**Finding the biaxial strain in the (110) plane that gives Sr3HfTi2O9 (P4/mmm) a wanted volume per atom**

At which biaxial strain in the (110) plane does the volume per atom of Sr3HfTi2O9 (P4/mmm) reach 12.660 Å³, within 0.030 Å³? We answer this with PBEsol calculations in VASP. The choice is limited to -1.6, -0.8, 0, +0.8 and +1.6 %, the only settings at which runs can be made.

The first run, at 0 %, gives 12.513 Å³. Because stretching a crystal usually gives it more volume, a value that is too low points to +1.6 %. That run gives 12.782 Å³.

Draw a straight line through the last two results: it hits the target near +0.87 %. The nearest setting we can use is +0.8 %, and it gives 12.647 Å³. That is close enough to 12.660 Å³, so we stop.